### Screening crystals of space group P3m1 for a target band gap

The task in this entry is to find, among 14 crystals of space group P3m1, one whose band gap is 1.1 eV within 0.1 eV. Each candidate is calculated separately with HSE06+D3(BJ) in VASP 6.6.1. Before these calculations I relaxed the crystal structures with a different method, PBE.

I list the candidates with their mean atomic mass, which is known in advance.

```
candidate    mean atomic mass (u)
Al2GaAsP2                      43
Al2PN                          25
InCuSe2                        84
Mg3ZnHg2Te6                   109
AlGaBi2                       129
AlSb2As3                       83
Al2GaSb3                       81
Mg3ZnHg2S6                     61
Mg3ZnHg2Se6                    84
Be2CdHgS4                      57
GaBBi2                        125
GaInSb2                       107
Be2CdHgTe4                    105
LiAgF2                         38
```

In earlier results for crystals of space group P3m1, crystals with a higher mean atomic mass mostly had a smaller band gap. I rely on this when picking the next candidate. Be2CdHgTe4 comes first and gives 1.5 eV. To bring the value down I take GaBBi2, whose mean atomic mass of 125 u is higher. It yields 0.0 eV. The linear estimate through the last two points is a mean atomic mass of 110 u. The nearest candidate still open is Mg3ZnHg2Te6, with 109 u. The result is 1.1 eV. With this result the crystal matches the target, and I stop.